## Screening point defects in crystals that contain germanium by their substitution energy

Our goal is a substitution energy of 0.9 eV, within 0.1 eV, and the candidates are 16 point defects in crystals that contain germanium. Each is calculated separately with MACE-MPA-0 using MACE.

The change in volume per atom of every candidate is already known from earlier calculations, as the following table shows.

| candidate | crystal structure | defect | change in volume (%) |
|---|---|---|---|
| ScGaSiGeO7 | P1 | B-doped, cell of 44 atoms | −3.12 |
| SiGeO4 | P-42_1m | Al-doped, cell of 24 atoms | −1.03 |
| Si2Ge | Cm | Ga-doped, cell of 24 atoms | 0.87 |
| Ga4GeSb2Se | I-42m | S-doped, cell of 40 atoms | −1.50 |
| SnGeSiC | R3m | Sb-doped, cell of 28 atoms | 0.09 |
| Co4Si3Ge | R3 | Ni-doped, cell of 32 atoms | 0.21 |
| WMoSi3Ge | P4mm | Re-doped, cell of 24 atoms | −0.48 |
| HfSiGe2O8 | Pmmm | In-doped, cell of 36 atoms | 3.92 |
| LaIrGe | I4_1md | Pb-doped, cell of 30 atoms | 2.16 |
| SiGe6C | P3m1 | Sn-doped, cell of 32 atoms | 1.76 |
| Ni4Pt4Si5Ge3 | Pm | Cu-doped, cell of 32 atoms | 0.46 |
| TiPtGe | half-Heusler | In-doped, cell of 24 atoms | 1.38 |
| GeSe2 | I-42d | P-doped, cell of 24 atoms | −1.46 |
| GeSn | P3m1 | Pb-doped, cell of 24 atoms | 2.98 |
| SiGe5N8 | R-3m | S-doped, cell of 28 atoms | 5.79 |
| SiGe | R-3m | O-doped, cell of 28 atoms | −1.78 |

In earlier results for point defects in crystals that contain germanium, a larger change in volume per atom has mostly been accompanied by a higher substitution energy. We use this trend to decide which of the candidates to examine. Our first calculation is for O-doped SiGe, and it returns a substitution energy of −1.1 eV. Since the value lies below the target, we turn to a crystal with a larger change in volume per atom, namely Pb-doped LaIrGe with 2.16 %, and obtain 0.9 eV. This is within the tolerance around the target of 0.9 eV, so the crystal sought has been found.